**Share of Zn replaced by Mg required for a target formation energy in Zn5CdO6 (Cm)**

Calculations with PBEsol in VASP were used to find the share of Zn replaced by Mg at which the formation energy of Zn5CdO6 (Cm) came to −2.41 eV/atom, to within 0.05 eV/atom. Runs were available for 0, 20, 60, 80 and 100 %, and only for these.

The run at 20 % came first and yielded −1.60 eV/atom. Since the result was too high and a single run gave no direction, a second run followed at 0 %. The result was −1.39 eV/atom.

A straight line through the last two runs reached the target at about 97 %. The nearest available setting was 100 %, which gave −2.41 eV/atom. This lay close enough to −2.41 eV/atom, and the search was ended after three runs.

The following table records every run in the order it was made.

| share replaced (%) | formation energy (eV/atom) |
|---|---|
| 20 | −1.60 |
| 0 | −1.39 |
| 100 | −2.41 |